Tuning the density of K2CuAs (Cmcm) through the pressure

To find the pressure at which K2CuAs (Cmcm) attains a density of 3.73 g/cm³, within 0.03 g/cm³, we performed a series of PET-MAD-S 1.6 calculations with UPET 0.3.1. Since runs are possible only at 0, 1.5, 3 and 4.5 GPa, the answer is restricted to these values.

Starting at 3 GPa, we obtain 3.60 g/cm³.

It is known that pressure raises the density. As the current result was too low, this pointed to 4.5 GPa as the next setting, and the run there gave 3.75 g/cm³.

This is close enough to the target of 3.73 g/cm³ to fall within the tolerance, which ended the search.